This search looks for the share of Ni replaced by Pt at which the Young's modulus of Al6Co2Ni3Cu (Pmm2) equals 151.21 GPa, with a tolerance of 2.00 GPa. The calculations are done with PET-OMat-S in UPET. Only the settings 0, 33.3, 66.7 and 100 % can be computed.

Run one is made at 0 % and gives 192.58 GPa. A value too high at the extreme setting leaves settings on one side only. Of these, 66.7 % comes next. Its result is 170.38 GPa. The target has not yet been reached in this direction, so 100 %, further along, is tried next and gives 152.09 GPa. This is within the tolerance, and the search ends.